**Finding the pressure that gives Pb2NCl (R-3m) the wanted lattice parameter a**

At which pressure does the lattice parameter a of Pb2NCl (R-3m) reach 3.7258 Å, within 0.0060 Å? I answer this question with SevenNet-0 calculations in SevenNet. For this question, I am limited to 0, 1, 2 and 3 GPa.

At 0 GPa the calculation gives 3.8068 Å. My result is too high at this point. Since pressure usually shortens the lattice parameters, the next setting should be 1 GPa. It gives 3.7654 Å. If I draw a straight line through the last two results, it meets the target near 2.0 GPa. I run the closest available setting, 2 GPa, and obtain 3.7250 Å. With this I have reached 3.7258 Å within the tolerance, after three runs in all.